Setting the density of Ti (fcc) by biaxial strain in the (111) plane

At what biaxial strain in the (111) plane does the density of Ti (fcc) reach 4.71 g/cm³, within 0.01 g/cm³? We answer this with PET-OMAD-S calculations in UPET 0.3.1. Calculations can only be run at the following settings: -0.8, 0, +0.8 and +1.6 %.

At 0 % the result is 4.77 g/cm³. So far the result is too high, and stretching a crystal usually lowers its density. That points to +1.6 %, which gives 4.67 g/cm³. Linearly, the target should lie near +0.96 %. The closest setting available is +0.8 %, and it gives 4.72 g/cm³. With 4.72 g/cm³ at +0.8 %, the target of 4.71 g/cm³ is met after three runs.

For reference, the table below gives every run in the order it was made.

```
strain (%)  density (g/cm³)
0                      4.77
1.6                    4.67
0.8                    4.72
```